Among 12 crystals of space group P3m1, we looked for one with a minimum direct gap of 1.985 eV, within 0.100 eV. The minimum direct gap was calculated with HSE06+D3(BJ) in VASP, candidate by candidate. The crystal structures had been relaxed with PBE before these calculations. The mean atomic mass was already known for every candidate. It is listed below.

| candidate | mean atomic mass (u) |
|---|---|
| Si2PbC3 | 49.90 |
| Si2GeC3 | 27.47 |
| Mg3ZnHg2S6 | 60.99 |
| ZnCdO2 | 52.45 |
| Zn3HgTe2Se2 | 101.23 |
| AlGa2SbAs2 | 73.01 |
| LiAgF2 | 38.20 |
| Mg3ZnHg2Se6 | 84.44 |
| GaIn2AsP2 | 72.71 |
| Mg6Se5S | 47.73 |
| Si2SnC3 | 35.15 |
| Zn2CdSe3 | 80.01 |

The choice followed earlier results for crystals of space group P3m1. In these, the minimum direct gap was mostly smaller where the mean atomic mass was higher.

A first calculation on LiAgF2 gave a minimum direct gap of 3.633 eV. Too high. The next candidate needed a higher mean atomic mass. Mg3ZnHg2S6 had 60.99 u and gave 1.971 eV. The crystal matched the target. We stopped here.